The mean nearest-neighbour distance of Al2Pt (antifluorite) should come to 2.5514 Å, within 0.0020 Å. The question is which thickness of a film with (111) faces achieves this. Runs with revPBE in SIESTA are used to find out. Only 3.4, 6.8, 10.2 and 13.6 Å can be used. Other settings are not available for runs.

The first run is at 6.8 Å. It gives 2.5338 Å.

That is too low. The direction is not yet known. A second run goes at 10.2 Å. It gives 2.5501 Å. This is within the tolerance. The search ends.